The question addressed here is what biaxial strain in the (0001) plane gives GaInS2 (R3m) an in-plane stress of 2.0 GPa, allowing a deviation of 0.2 GPa. It is answered by calculations with MACE-MPA-0+D3(BJ) in MACE 0.3.16. Results can be obtained at -2, -1, +1 and +2 %, but not at intermediate or further settings.

A first calculation at -1 % gives a value of -1.2 GPa. The result up to this point is too low. Given that more stretching needs more tensile stress, the setting +2 % is taken next, and it gives 1.9 GPa. This agrees with the target of 2.0 GPa within the tolerance, and the search ends after two runs.